# Finding a crystal with a given in-plane Young's modulus among single layers

Among 11 single layers, one with an in-plane Young's modulus of 70 N/m, within 4 N/m, was to be found. Candidates were calculated one at a time with optB88-vdW in CP2K. Listed below is the mean nearest-neighbour distance of each candidate, taken from earlier calculations.

| candidate | mean nearest-neighbour distance (Å) |
|---|---|
| GeSnS4 | 2.4949 |
| MoSeS | 2.4836 |
| ZnAlGaP2I2 | 2.4177 |
| TaNbS4 | 2.4800 |
| PbBr2 | 3.0944 |
| CdSe | 2.6049 |
| IrO2 | 2.0253 |
| Sb2S3 | 2.7599 |
| Sb2Se3 | 2.8797 |
| Sb2Te3 | 3.0939 |
| TaSeS | 2.5275 |

The candidates were chosen with the help of earlier results for single layers, in which a larger mean nearest-neighbour distance mostly goes together with a lower in-plane Young's modulus.

1. First, Sb2Te3 was calculated, with a result of 58 N/m.
2. Too low a result was obtained, and the next candidate, Sb2Se3, was picked for its smaller mean nearest-neighbour distance of 2.8797 Å. Its result is 65 N/m.
3. A linear estimate from the last two results places the target at a mean nearest-neighbour distance of about 2.7267 Å. The nearest remaining candidate is Sb2S3, at 2.7599 Å, which gave 70 N/m.

The target of 70 N/m is met within the tolerance, so this crystal is the one that was sought.